This entry searches 15 films with (11-20) faces for an ionisation energy of 6.063 eV within 0.080 eV, calculating one candidate at a time by rSCAN in VASP. Before these calculations I relaxed the crystal structures with a different method, PBE. From earlier calculations, the candidates have the band gaps shown here.

| candidate | crystal structure | film | band gap (eV) |
|---|---|---|---|
| ZnGeN2(11-20) | R3m | 9.7 Å | 0.408 |
| SrMg2N2(11-20) | P-3m1 | 5.5 Å | 0.392 |
| Al5As3P2(11-20) | R3m | 8.0 Å | 1.543 |
| AlP(11-20) | wurtzite | 15.5 Å | 2.221 |
| Ge2SnTe2Se(11-20) | P3m1 | 8.5 Å | 0.868 |
| ZnBeO2(11-20) | P3m1 | 7.4 Å | 2.929 |
| Mg2GeSe3(11-20) | P-3m1 | 7.9 Å | 1.494 |
| In2BiSb(11-20) | – | 7 Å, Bi at the surface | 0.367 |
| In6BiSb3As2(11-20) | – | 7 Å, As at the surface | 0.526 |
| GaAlN2(11-20) | R3m | 6.3 Å | 2.300 |
| Mg5Se2S3(11-20) | R3m | 6.2 Å | 3.359 |
| Al3Ga2As5(11-20) | R3m | 8.1 Å | 1.386 |
| BaPbSeS(11-20) | R3m | 9.0 Å | 2.204 |
| MgZnO2(11-20) | R-3m | 9.1 Å | 1.538 |
| SiPbC2(11-20) | P3m1 | 3.4 Å | 0.751 |

For films with (11-20) faces, earlier results show that a higher ionisation energy mostly comes with a larger band gap. This guides my choice among the candidates. A first calculation, for Al3Ga2As5(11-20), gives an ionisation energy of 5.523 eV. The result stays under the target, so the next candidate should have a larger band gap. For AlP(11-20), with 2.221 eV, I get 6.025 eV. This is the crystal I was looking for.